We search 10 crystals that contain selenium for one with a band gap of 0.6 eV within 0.1 eV, calculating band gap with PBEsol in GPAW for one candidate at a time. Structural relaxation was performed with PBE before the property calculations.

The following table lists the known mean atomic mass of each candidate.

```
candidate,structure,mean atomic mass (u)
TaNbSe5,Pm,95.5
TiTlAsSe5,P-1,90.3
Mn2TeSe,P-6m2,79.1
K2FeCoSe4,C2,63.6
SnPbSe2,P4/nmm,121.0
Pb3SeS2,I4/mmm,127.4
Zn2CdSe3,P3m1,80.0
Li4Y3GaSe8,R3m,62.2
K4SeS4,P-43m,40.4
MgBeSe2,P6_3mc,47.8
```

Previous results for crystals that contain selenium establish a tendency for the band gap to be smaller where the mean atomic mass is higher. The search makes use of this. For Pb3SeS2, the first candidate, the calculated band gap is 0.4 eV. The value falls short of the target. SnPbSe2, whose mean atomic mass is lower at 121.0 u, is calculated next. It gives 0.0 eV. For SnPbSe2, the deviation from the target increased against expectation. Mean atomic mass alone does not determine the outcome. To bring the value up, we move to TaNbSe5, whose mean atomic mass of 95.5 u is lower. Its result is 0.0 eV. The result is too low. Next is a crystal with a lower mean atomic mass: Mn2TeSe, with 79.1 u. It gives 0.0 eV. The value falls short of the target. Li4Y3GaSe8, whose mean atomic mass is lower at 62.2 u, is calculated next. It gives 0.6 eV. As this result lies within tolerance of the target value, this crystal is the one sought.